**Finding the share of Sr replaced by Ba that gives SrAlSiH (P3m1) a chosen Debye temperature**

At which share of Sr replaced by Ba does the Debye temperature of SrAlSiH (P3m1) come to 429.5 K, within 3.0 K? Calculations with PBEsol in Quantum ESPRESSO 7.5 answer this. Runs are available only at the following settings: 0, 33.3, 66.7 and 100 %.

The first calculation is done at 100 % and comes out at 388.9 K.

The search started at one end of the range of settings. That first value was too low, so the search has to head the other way. Trying 33.3 % gives 427.6 K. This is close enough to 429.5 K, so no further runs are needed.